A crystal with a given band gap among crystals that contain indium

This section looks for a band gap of 0.49 eV among 8 crystals that contain indium, with a tolerance of 0.07 eV. Calculations use PBEsol in VASP 6.6.1 and are done one by one. For each candidate, the mean atomic mass is known in advance. The values are:

```json
[
  {"candidate": "LiInAsCl (R3m)", "mean atomic mass (u)": 58.0},
  {"candidate": "NaInCl4 (R-3m)", "mean atomic mass (u)": 46.6},
  {"candidate": "LiIn2Pd (Heusler)", "mean atomic mass (u)": 85.8},
  {"candidate": "Al2InBSb4 (Pmm2)", "mean atomic mass (u)": 83.3},
  {"candidate": "Ga3InSbN3 (Cm)", "mean atomic mass (u)": 61.0},
  {"candidate": "InAu3BiSb (Cmmm)", "mean atomic mass (u)": 172.7},
  {"candidate": "Nb2GaInO8 (P2)", "mean atomic mass (u)": 41.5},
  {"candidate": "GdMnInO4 (I4mm)", "mean atomic mass (u)": 55.9}
]
```

Earlier results for crystals that contain indium show that those with a higher mean atomic mass mostly have a smaller band gap. This guides the choice.

First candidate: LiIn2Pd. Result: 0.00 eV. The value is below the target, so we pick a lower mean atomic mass. LiInAsCl has 58.0 u and gives 0.89 eV. The linear estimate for the mean atomic mass is about 70.5 u. Ga3InSbN3 comes closest among the remaining candidates, at 61.0 u. Result: 0.00 eV. Result: none found. The search rule and the data collected place the mean atomic mass of the wanted crystal between 58.0 u and 61.0 u. Every candidate not yet tried lies outside this range. The closest value was LiInAsCl's, at 0.89 eV.